The question for Cu2Sb (P4/nmm) is this: at which thickness of a film with (100) faces does its mean nearest-neighbour distance come to 2.537 Å, within 0.003 Å? Calculations with PET-MAD-S 1.6 in UPET will tell us. Here the choice is limited: a run can be performed at 4, 5.9, 7.9 and 9.9 Å, and at no other setting.

The first run, at 5.9 Å, gives 2.527 Å.

Since the result is too low and one point does not reveal the direction, we try 7.9 Å next and obtain 2.537 Å.

Since this is within the tolerance of the target, the search ends at this point.